At which biaxial strain in the (001) plane does the volume per atom of Al2O3 (C2/m) come to 9.340 Å³, within 0.030 Å³? Calculations with PBEsol in GPAW answer this. The data set covers -4.5, -3, -1.5 and 0 % and no intermediate settings.

Starting at 0 % gives a value of 9.528 Å³.

The value so far is too high. Since stretching a crystal usually gives it more volume, the next run uses -1.5 %, which gives 9.331 Å³.

That result is close enough to 9.340 Å³, and the search stops after two runs.

The value of 9.340 Å³ itself would fall at about -1.43 %, by interpolation between the runs.